To find a crystal among 9 films with (010) faces whose surface energy equals 2.1 J/m² within 0.1 J/m², we calculated the surface energy candidate by candidate using PBE in VASP. For each candidate, the mean nearest-neighbour distance obtained in earlier calculations is given in the table below.

```
candidate        crystal structure    film  mean nearest-neighbour distance (Å)
AlGaInP3(010)                   Cm   6.0 Å                                 2.39
GaIn2SbAs2(010)               Imm2  13.1 Å                                 2.59
GaAl3N4(010)                    Cm   7.9 Å                                 1.86
ZnCd2SeS2(010)                Imm2   8.3 Å                                 2.45
Ga3SbP2(010)                  Imm2  18.2 Å                                 2.43
AlGa5P6(010)                    Cm   5.8 Å                                 2.36
CrSb2(010)                    Pnnm   3.4 Å                                 2.82
Nb2CS(010)                    Imm2   7.9 Å                                 2.26
Na3Ag2F5(010)                 Immm   7.3 Å                                 2.39
```

Among films with (010) faces, earlier results indicate that a larger mean nearest-neighbour distance is mostly accompanied by a lower surface energy. This relation was used to select the next candidate. For the first candidate, AlGaInP3(010), we obtain a surface energy of 0.8 J/m². As the value lies below the target, the search continued with GaAl3N4(010), which has a smaller mean nearest-neighbour distance of 1.86 Å and gives 2.1 J/m². GaAl3N4(010) meets the target with 2.1 J/m², after two runs in total.